This search looked among 10 crystals of space group P4/mmm that contain arsenic for one with a density of 7.4 g/cm³, within 0.1 g/cm³, calculating one candidate after another with PBE in VASP 6.6.1. Known values of the mean atomic mass for the candidates were as follows:

| candidate | mean atomic mass (u) |
|---|---|
| Sr2NbAsO6 | 43.91 |
| LiAs | 40.93 |
| Li2Mg3As2Te | 45.53 |
| Cu4As2S | 62.30 |
| Mg4As2S | 39.87 |
| MgCuAsBr | 60.67 |
| GaAs | 72.32 |
| SrPd2As2 | 90.06 |
| BaPd2As2 | 100.00 |
| CdPt5As | 166.10 |

Among crystals of space group P4/mmm that contain arsenic, earlier results had shown that the density was mostly higher where the mean atomic mass was higher. The candidates were picked with this in mind. For MgCuAsBr, the first candidate, the density came out as 5.0 g/cm³. Being too low, the result pointed to a higher mean atomic mass. SrPd2As2 (90.06 u) was calculated next and gave 7.2 g/cm³. By a straight line through the last two points, the target lay at a mean atomic mass of about 92.73 u. Among the remaining candidates BaPd2As2 was nearest (100.00 u) and gave 7.4 g/cm³. This crystal met the target within the tolerance, so the search ended here.